**Finding the strain along [110] under uniaxial stress at which Sr2HfSnO6 (I4/m) reaches a target minimum direct gap**

The aim is the strain along [110] under uniaxial stress that brings the minimum direct gap of Sr2HfSnO6 (I4/m) to 4.61 eV, within 0.01 eV. Calculations with PBE in VASP answer this. The calculations use structures previously relaxed with LDA. The accessible settings are limited to -1, 0, +1 and +2 %.

We start at −1 %, which gives 4.66 eV. The first run used an extreme setting and gave a value above the target, so only settings on one side remain. The next is +1 %, which gives 4.54 eV. A straight line through the last two runs reaches the target at about −0.2 %. The nearest available setting, 0 %, gives 4.61 eV. The target of 4.61 eV is thus met within tolerance, after three runs.